At which strain along [1-100] under uniaxial stress does InBO3 (R-3c) reach a volume per atom of 10.834 Å³, within 0.006 Å³? This is answered with PET-OMat-S calculations in UPET. Only the settings -2, -1, 0, +1 and +2 % are available for calculation.

At 0 %, the first run yields 10.896 Å³.

The search has so far given a value that is too high. We used the fact that stretching a crystal usually gives it more volume to choose the next setting. That setting is −2 %. The result is 10.836 Å³.

This result matches the target of 10.834 Å³ within the tolerance. The search ends here, after two runs.